The search looks among 12 crystals of space group Pm that contain silicon for one with a mean nearest-neighbour distance of 2.35 Å, within 0.03 Å. Each candidate is calculated in turn with PW91 in SIESTA 5.4.2.

The mean atomic mass of each candidate is already known. It is listed below.

```
candidate,mean atomic mass (u)
ZrCoNi2Si4,47
TiIrRu2Si4,69
TiNi2IrSi4,59
ZrTiSiGe,60
Si3GeSn2N8,36
Si2GeC,35
ZrSi3GeSnN8,34
Zr2Si3GeN8,32
Ni2Pd2SiGe3,72
Co2Ni2Si3Ge,49
CoNi2AuSi4,61
NiPd2PtSi4,72
```

The search was guided by earlier results for crystals of space group Pm that contain silicon. In these, the mean nearest-neighbour distance is mostly larger where the mean atomic mass is higher.

The search starts with Zr2Si3GeN8. The result is 1.83 Å. This lies below the target. A higher mean atomic mass is needed. CoNi2AuSi4 has 61 u and gives 2.33 Å. The crystal meets the condition. The search took two runs.